Search over shear strain between [0001] and [1-100] for a target mean nearest-neighbour distance in Ge (P6_3/mmc)

This entry records the search for the shear strain between [0001] and [1-100] at which the mean nearest-neighbour distance of Ge (P6_3/mmc) reaches 2.4457 Å, within 0.0005 Å. Each run is a PBEsol calculation performed in VASP 6.6.1. Calculations are available only at the following settings: 0, +1.5, +3 and +4.5 %.

A first calculation at 0 % returns 2.4519 Å. At the extreme setting used first, the value was too high. This leaves only the settings on one side to be tried. The run at +1.5 % gives 2.4486 Å.

Linear estimation from the two latest results suggests a setting of about +2.8 %. The nearest one available, +3 %, returns 2.4454 Å. The deviation from the target is within the tolerance, and the search stops here.